## Setting the minimum direct gap of SiC (zinc blende) with the thickness of a hydrogen-capped film with (110) faces: a worked example

We want the minimum direct gap of SiC (zinc blende) to equal 2.203 eV, within 0.040 eV. The setting we vary is the thickness of a hydrogen-capped film with (110) faces. Each run is a PBE calculation in GPAW. Keep in mind that only a few settings are available. They are 4.6, 6.2, 7.7 and 9.3 Å.

Let us start with 4.6 Å. The result is 2.856 eV.

The first run sat at one end of the range of settings, and its result came out too high. That leaves settings on one side only. The next run, at 7.7 Å, gives 2.184 eV. We have hit the target within the tolerance. The search is over.